Goal: find the biaxial strain in the (001) plane at which the density of GeSnN2 (Ima2) is 6.701 g/cm³, give or take 0.020 g/cm³. The calculations are done with PET-OMAD-S in UPET 0.3.1. Runs can only be done at the following settings: -2.25, -1.5, -0.75 and 0 %.

Our first run is at 0 %, with a result of 6.594 g/cm³. Running -0.75 % next gives 6.669 g/cm³. The choice of side comes from the fact that stretching a crystal usually lowers its density, and the value before it was too low. Going further in the same direction, the run at -2.25 % gives 6.821 g/cm³. The target lies between the results at -2.25 % and -0.75 %, so we try -1.5 %, which lies between them. It gives 6.745 g/cm³. Between the neighbouring settings -1.5 % and -0.75 %, the result passes 6.701 g/cm³, but neither run is close enough to count. The best we have is -0.75 %, with 6.669 g/cm³. If the result changed linearly between the two, the target would be reached at about -1.07 %.